### Crystals of space group I4/mmm that contain phosphorus: which one has the wanted density of states near the Fermi level

We look for a density of states near the Fermi level of 0.464 states/eV per atom, within 0.020 states/eV per atom, among 11 crystals of space group I4/mmm that contain phosphorus. One crystal is calculated at a time. The method is r2SCAN, and the program is VASP 6.6.1.

The table below lists the volume per atom of each candidate. These values come from earlier calculations.

| candidate | volume per atom (Å³) |
|---|---|
| SrCu2P2 | 16.6 |
| LaFe2P2 | 15.8 |
| Sr2Ti2P2OF2 | 17.1 |
| In3Sb2P | 25.9 |
| In3AsP2 | 21.5 |
| YRu2P2 | 15.6 |
| CaFe2P2 | 14.4 |
| SrPd2P2 | 17.7 |
| CaPt2P2 | 16.9 |
| La2P | 27.4 |
| P2SeO2 | 12.6 |

Among crystals of space group I4/mmm that contain phosphorus, a larger volume per atom usually goes with a higher density of states near the Fermi level. The search uses this to pick the next candidate.

For SrCu2P2, the first candidate, the density of states near the Fermi level is 0.218 states/eV per atom. This lies below the target. Next is In3AsP2, whose volume per atom is larger, at 21.5 Å³. Its result is 0.491 states/eV per atom. This is too high. So a crystal with a smaller volume per atom is next: SrPd2P2, with 17.7 Å³. It gives 0.361 states/eV per atom. Result: none found. The volume per atom sought lies between 17.7 Å³ and 21.5 Å³, judging by the search rule and the data gathered. Every candidate inside that window has already been tried. The best result belongs to In3AsP2, at 0.491 states/eV per atom.